We search 15 films with (10-10) faces for an electron affinity of 4.51 eV, within 0.10 eV, calculating one candidate at a time with PBEsol in VASP. For each candidate, the band gap from earlier calculations is given in the table.

```
candidate             crystal structure                    film  band gap (eV)
BeO(10-10)                     wurtzite                  18.7 Å          5.822
BaZnO2(10-10)                    P3_121                  11.9 Å          1.912
Al6SbAs5(10-10)                    P31m                  12.2 Å          1.311
Cd3Hg3TeSe2S3(10-10)               P31m                   6.4 Å          1.484
TiSiC2(10-10)                    P6_3mc                   5.6 Å          0.979
Al4As3N(10-10)                        –  14 Å, N at the surface          0.900
Al6SbAs3P2(10-10)                  P31m                   6.0 Å          0.837
RbZnBr3(10-10)                 P6_3/mmc                  12.7 Å          3.179
K2HfSb2S6(10-10)                    P-3                  17.6 Å          1.567
CdHgS2(10-10)                    P6_3mc                  10.8 Å          0.656
ScInN2(10-10)                      R-3m                   3.8 Å          0.414
AlN(10-10)                     wurtzite                   5.4 Å          2.578
MgSn2Br6(10-10)                   P-31m                  18.5 Å          1.851
Sr2MgH6(10-10)                    P-3m1                   9.4 Å          1.535
Ce2ZrO6(10-10)                    P-3m1                   6.5 Å          1.984
```

For films with (10-10) faces, earlier results indicate that the electron affinity is mostly smaller where the band gap is larger. The choice of candidates follows this.

1. Starting with MgSn2Br6(10-10), the result is 4.00 eV.
2. This lies below the target. With its smaller band gap of 1.311 eV, Al6SbAs5(10-10) is calculated next and gives 3.96 eV.
3. Contrary to the rule of thumb, Al6SbAs5(10-10) lies further from the target. The band gap alone does not decide the result, and the search goes on. Being below the target, this calls for a smaller band gap. CdHgS2(10-10), at 0.656 eV, gives 4.96 eV.
4. Joining the last two results by a straight line gives about 0.951 eV as the band gap for the target. TiSiC2(10-10), with 0.979 eV, is nearest among those left and gives 4.28 eV.
5. Below the target, the search moves to a smaller band gap and takes Al6SbAs3P2(10-10) (0.837 eV). This gives 4.54 eV.

This crystal meets the target of 4.51 eV within the tolerance, and the search stops.